## Screening point defects in crystals that contain nitrogen for a given defect formation energy

Using VASP 6.6.1 with r2SCAN, we calculate the defect formation energy of 13 point defects in crystals that contain nitrogen one by one until one comes to 14.766 eV, within 0.400 eV.

The table lists the outward shift of the neighbours for each candidate, taken from earlier calculations.

```
candidate	crystal structure	defect	mean outward shift of neighbours (Å)
AlGa5As2N4	P3m1	As vacancy (next to 3 Al and 1 Ga), cell of 35 atoms	-0.37
AlInSbN	R3m	Sb vacancy, cell of 27 atoms	-0.45
Sc3AlN4	R-3m	Sc vacancy (site 1 of 2), cell of 31 atoms	0.11
Ti2AlN	P6_3/mmc	Ti vacancy, cell of 31 atoms	0.08
SiGe3Sn2N8	Pm	Si-on-Ge antisite (site 1 of 3), cell of 28 atoms	-0.09
Ga3InN4	P3m1	N vacancy (site 2 of 4), cell of 31 atoms	-0.04
NbCr2MoN2	P4mm	Nb-on-Cr antisite (site 2 of 2), cell of 24 atoms	0.08
Hf2N2O	I4/mmm	Hf vacancy, cell of 24 atoms	0.09
Hf4AlGaN2	P-6m2	Al vacancy, cell of 31 atoms	-0.01
HfTi2N3	P-3m1	Hf-on-Ti antisite, cell of 24 atoms	0.03
TiNbN2	I4_1/amd	Nb-on-Ti antisite, cell of 32 atoms	0.05
AlIn2N3	Cm	In vacancy (site 3 of 4), cell of 35 atoms	0.08
Ti4C3N	Pm-3m	C-on-N antisite, cell of 32 atoms	0.00
```

Earlier results for point defects in crystals that contain nitrogen show that those with a larger outward shift of the neighbours mostly have a higher defect formation energy. This guides the choice of candidates. First, the Nb-on-Ti antisite in TiNbN2: the result is 1.654 eV. Since the value is below the target, we turn to the Hf vacancy in Hf2N2O, with a larger outward shift of the neighbours of 0.09 Å. It returns 14.763 eV. The result is close enough to 14.766 eV, and this crystal completes the search.